The question is which of 8 crystals of space group P-43m that contain arsenic reaches a mean nearest-neighbour distance of 2.43 Å, within 0.01 Å. Candidates are calculated one after another using AM05 in VASP. The mean atomic mass is already known for every candidate and is listed below.

```
candidate  mean atomic mass (u)
Mg3Cu3As4                 56.32
GaAl3As4                  56.29
B4Sb3As                   60.43
Cu3AsS4                   49.23
Mg3Pd3As4                 69.19
Ga3AlAs4                  66.98
Mg3Ni3As4                 54.87
B4SbAs3                   48.72
```

Guide for the choice: in earlier results for crystals of space group P-43m that contain arsenic, mean atomic mass and mean nearest-neighbour distance mostly rise together, a higher mean atomic mass with a larger mean nearest-neighbour distance. First candidate: Cu3AsS4, with a mean nearest-neighbour distance of 2.26 Å. To raise the result, the next crystal has a higher mean atomic mass: Mg3Cu3As4, at 56.32 u. Its calculation gives 2.49 Å. The last two results give a linear estimate of about 54.47 u for the mean atomic mass. Among the remaining crystals Mg3Ni3As4 is closest, at 54.87 u. It gives 2.43 Å. Found after three runs: this crystal is within the tolerance of the target value.